There are 10 crystals of three elements. We need one with a maximum zone-centre phonon frequency without LO shift of 318.8 cm⁻¹ within 20.0 cm⁻¹. Each candidate is run separately with SevenNet-l3i5+D3(BJ) in SevenNet 0.13.0.

Earlier calculations give the bulk modulus of each candidate:

```
candidate     structure  bulk modulus (GPa)
NbRhPb     half-Heusler                 137
InBN2             P-4m2                 205
ScAl5N6              R3                 184
Ga3In2N5            R3m                 154
Sc3SbO6              R3                 121
Sc4InN5            C2/m                 203
MgSn5O6            Pmm2                  36
LiAsO3             R-3c                  44
Si11GeN16            P1                 219
HfTiBr8              P2                  12
```

For crystals of three elements, earlier results show a trend: those with a higher bulk modulus mostly have a higher maximum zone-centre phonon frequency without LO shift. The search uses this. Ga3In2N5 is calculated first and gives 662.3 cm⁻¹. Too high, so we look for a lower bulk modulus. LiAsO3 has 44 GPa. It gives 861.6 cm⁻¹. For LiAsO3 the result moved away from the target. The bulk modulus is a rough guide only. We continue. Since the result is too high, HfTiBr8 is chosen for its lower bulk modulus (12 GPa). It gives 323.8 cm⁻¹. This crystal fits the target 318.8 cm⁻¹. The search ends here, after three runs.